**Screening of crystals of space group Cm by effective hole mass**

One candidate at a time, LDA calculations in CP2K are used to find which of 12 crystals of space group Cm reaches an effective hole mass of 0.56 mₑ, to within 0.03 mₑ. Geometries: relaxed earlier with PBEsol. The minimum direct gap of each candidate, taken from earlier calculations, is listed below.

```
candidate,minimum direct gap (eV)
MgZnCdO3,0.72
Sc3AlGaN5,1.37
LaYSc2O6,3.35
Al2Ga3InN6,1.79
Al2GaInP4,1.56
MgZn3Cd2O6,0.37
AlGa3In2N6,1.07
Ga4InAs2P3,0.60
MgGe2SnN4,1.39
Ga3InAsP3,0.76
Ga5SbAs2P2,0.34
AlGa5As3P3,0.88
```

Previous results show that, for crystals of space group Cm, the minimum direct gaps and effective hole masses mostly rise together: a larger minimum direct gap goes with a larger effective hole mass. The choice was made accordingly. Ga4InAs2P3 is calculated first: 0.11 mₑ. To raise the value, MgGe2SnN4 is calculated (minimum direct gap 1.39 eV, larger): 0.79 mₑ. The target corresponds, by a straight line through the two latest results, to a minimum direct gap of about 1.12 eV. AlGa3In2N6 is closest at 1.07 eV. It gives 0.36 mₑ. Linear estimate: minimum direct gap about 1.22 eV. The closest remaining candidate is Sc3AlGaN5, at 1.37 eV. Result: 0.47 mₑ. Closest result so far: 0.47 mₑ, for Sc3AlGaN5. By the guiding rule and the computed values, the wanted minimum direct gap should fall between 1.37 eV and 1.39 eV. No untried candidate is found there, so the search toward 0.56 mₑ is closed after four runs.